Searching among point defects in crystals that contain silicon for a prescribed maximum gap near the Fermi level

This section follows a search among 14 point defects in crystals that contain silicon for a maximum gap near the Fermi level of 1.205 eV, within 0.100 eV, in which the candidates are calculated one at a time with PBEsol in GPAW.

Earlier calculations provide the change in volume per atom for every candidate, as collected below.

| candidate | crystal structure | defect | change in volume (%) |
|---|---|---|---|
| Si11Ge | Pmm2 | As-doped, cell of 24 atoms | 0.06 |
| Si5Ge3 | Pm | 5% As | 0.29 |
| SiC | zinc blende | Al-doped, cell of 32 atoms | 1.02 |
| SiPbS3 | R3c | 12.5% Bi | 0.52 |
| SiGe | P-6m2 | B-doped, cell of 36 atoms | -2.44 |
| Si5Ge | I-4m2 | P-doped, cell of 30 atoms | -0.77 |
| Si7Ge5 | Cm | 4.76% Al | 0.67 |
| Si3GeC2 | C2 | 25% As | -0.51 |
| Si2Ge | P3m1 | Al-doped, cell of 24 atoms | 1.14 |
| TiSi2O6 | C222 | Hf-doped, cell of 36 atoms | 1.80 |
| SiGe3 | R3m | P-doped, cell of 28 atoms | 0.66 |
| TiSiC2 | P3m1 | P-doped, cell of 36 atoms | 3.26 |
| ZnSiO3 | R32 | 12.5% Al | 0.64 |
| SiS2 | I-42d | Li-doped, cell of 24 atoms | 0.42 |

In earlier results for point defects in crystals that contain silicon, the change in volume per atom and the maximum gap near the Fermi level have mostly risen together, so that a larger change in volume per atom points to a larger maximum gap near the Fermi level. This serves as a guide for the search. The first candidate is Si7Ge5 with 4.76% Al, whose maximum gap near the Fermi level comes out as 0.372 eV. To raise the result, a crystal with a larger change in volume per atom is chosen, namely Hf-doped TiSi2O6 at 1.80 %, and it yields 4.231 eV. Joining the last two results by a straight line suggests a change in volume per atom of about 0.91 % for the target. Among the crystals not yet calculated, Al-doped SiC, with 1.02 %, lies nearest, and its result is 1.240 eV. That agrees with 1.205 eV within the tolerance, so this crystal is the one we were looking for.